### A crystal with a target maximum zone-centre phonon frequency without LO shift among crystals of two elements

Among 13 crystals of two elements, the aim is one with a maximum zone-centre phonon frequency without LO shift of 600 cm⁻¹, within 20 cm⁻¹. Candidates are calculated one after another with PET-OMat-S+D3(BJ) in UPET 0.3.1. The table gives the known mean atomic mass of each candidate.

| candidate | structure | mean atomic mass (u) |
|---|---|---|
| CdTe | wurtzite | 120.0 |
| In2Te3 | Cmc2_1 | 122.5 |
| GaP | wurtzite | 50.3 |
| ZnS | P6_3mc | 48.7 |
| InS | C2/m | 73.4 |
| GaAs | zinc blende | 72.3 |
| MgCl2 | CdI2 type | 31.7 |
| WS2 | P6_3/mmc | 82.7 |
| RuSb2 | Pnnm | 114.9 |
| BaSe3 | Cmcm | 93.6 |
| BAs | wurtzite | 42.9 |
| MgTe2 | Pa-3 | 93.2 |
| In2O3 | Cmc2_1 | 55.5 |

Earlier results for crystals of two elements point to a rule that holds for most of them: a higher mean atomic mass goes with a lower maximum zone-centre phonon frequency without LO shift. The candidates were picked on that basis.

The first candidate is In2Te3, with a maximum zone-centre phonon frequency without LO shift of 181 cm⁻¹.

Too low. I moved to a lower mean atomic mass with BAs (42.9 u), which gives 715 cm⁻¹.

The linear estimate from the last two results is a mean atomic mass of about 60.0 u. The closest remaining candidate is In2O3, at 55.5 u, giving 609 cm⁻¹.

This is the crystal I was looking for, so the search ends here.